Which of these 14 films with (110) faces that contain germanium has an electron affinity of 3.600 eV, to within 0.090 eV? We work through them one at a time with PBEsol in VASP. For each candidate, the band gap is known from earlier calculations and is given in the following table.

```
candidate        crystal structure                    film  band gap (eV)
Li2GeO3(110)                Cmc2_1                   4.8 Å           3.44
GeSnTeSe(110)                 P4mm                   8.9 Å           0.45
Ca2Ge3O8(110)                 C2/m                   5.1 Å           3.08
SiGe2Sn(110)                 I-42d         4.1 Å, H-capped           1.83
MgGeAs2(110)                 I-42d                   4.2 Å           1.09
ZnGeP2(110)                  I-42d                   7.7 Å           0.59
Cd2Ge2As3N(110)                  –   8 Å, N at the surface           0.52
Mg2ZnGeO4(110)                   –  8 Å, Ge at the surface           1.96
GeO2(110)                   rutile                  15.7 Å           1.42
GeSn(110)              zinc blende         4.3 Å, H-capped           1.48
SiGe3(110)                    C2/m         7.6 Å, H-capped           1.55
HfPtGe(110)           half-Heusler                   4.3 Å           0.20
SiGe(110)              zinc blende        11.7 Å, H-capped           0.88
Si3Ge(110)                  Pmn2_1        10.4 Å, H-capped           1.26
```

A useful guide for films with (110) faces that contain germanium: in earlier results, a larger band gap mostly came with a smaller electron affinity. We choose candidates with this in mind.

The first candidate is ZnGeP2(110). Its electron affinity comes out as 4.697 eV. To bring the value down we choose a larger band gap: SiGe3(110) has 1.55 eV and gives 3.256 eV. A linear estimate from the last two results points to a band gap of about 1.32 eV. The closest remaining candidate is Si3Ge(110), at 1.26 eV. It gives 3.653 eV. The result lies within the tolerance, so this crystal is the one we wanted.